The aim is to find the pressure at which InCuSn (P4mm) has a volume per atom of 19.7 Å³, to within 0.1 Å³. The runs use PBEsol in GPAW 26.7.0. The settings available for the runs are 0, 1, 2 and 4 GPa, and no others.

At 0 GPa, the first result is 20.3 Å³. Because pressure lowers the volume per atom and the current value is too high, the next setting to try is 2 GPa. This yields 19.7 Å³. That is within the tolerance, and the search ends after two runs.